The task is to pick, from 12 films that contain calcium, the one whose surface energy is 1.65 J/m² within 0.06 J/m². We work through the candidates one by one, using MACE-MPA-0+D3(BJ) in MACE 0.3.16. The table below lists the mean nearest-neighbour distance of each candidate, taken from earlier calculations.

| candidate | crystal structure | film | mean nearest-neighbour distance (Å) |
|---|---|---|---|
| CaMgO2(10-10) | R-3m | 3.7 Å | 2.096 |
| Ca4Bi2O(100) | I4/mmm | 7.1 Å | 2.680 |
| CaCdGeP2(11-20) | P6_3mc | 5.9 Å | 2.522 |
| CaMgO4(001) | P2_1/c | 7.8 Å | 1.738 |
| CaTiO3(001) | Pnma | 8.0 Å | 1.975 |
| SrCa3O4(010) | C2/m | 6.9 Å | 2.264 |
| CaLi4N2(110) | I4_1/amd | 6.6 Å | 1.953 |
| SrCaPCl(110) | P4/mmm | 9.1 Å | 2.874 |
| Ca3MnO4(010) | C2/m | 6.6 Å | 2.178 |
| SrCaTi2O6(100) | I-42m | 8.1 Å | 1.999 |
| Ca2PtO4(100) | Pbam | 11.4 Å | 2.113 |
| CaCl2(010) | Pnnm | 9.6 Å | 2.683 |

A useful pattern from earlier results: among films that contain calcium, a larger mean nearest-neighbour distance mostly comes with a lower surface energy. We will use this as a guide. To begin, we take CaCl2(010), which gives 0.40 J/m². To bring the value up toward the target, we try CaLi4N2(110), with a smaller mean nearest-neighbour distance of 1.953 Å. The result is 1.99 J/m². A linear estimate from the last two results suggests a mean nearest-neighbour distance of about 2.109 Å. Among the crystals still left, Ca2PtO4(100) is nearest, at 2.113 Å. Its result is 2.01 J/m². Against our expectation, Ca2PtO4(100) gives a result further from the target. Clearly more than the mean nearest-neighbour distance matters here, and we carry on. To bring the value down toward the target, we try SrCa3O4(010), with a larger mean nearest-neighbour distance of 2.264 Å. The result is 1.61 J/m². This crystal matches the target closely enough, and the search is complete.